I sought the thickness of a film with (001) faces at which the minimum direct gap of ZrO2 (I4_1/amd) comes to 5.18 eV with a tolerance of 0.01 eV, running HSE06@PBE calculations in GPAW at several settings. The crystal structures used here had previously been relaxed with PBE. Calculations are available only at the following settings: 8.1, 10.8, 13.5 and 16.2 Å.

I started the search at 8.1 Å, where the value comes out as 5.35 eV. I began at one end of the range of settings, and the result there was too high. All remaining candidates lie on the opposite side, so the second run uses 10.8 Å. It gives 5.25 eV.

Since the last change brought the value closer but not close enough, I went further, to 13.5 Å, where the result is 5.21 eV. That step was in the right direction but too short. The next run, further on at 16.2 Å, gives 5.18 eV. This meets the target of 5.18 eV within the tolerance, which concludes the search.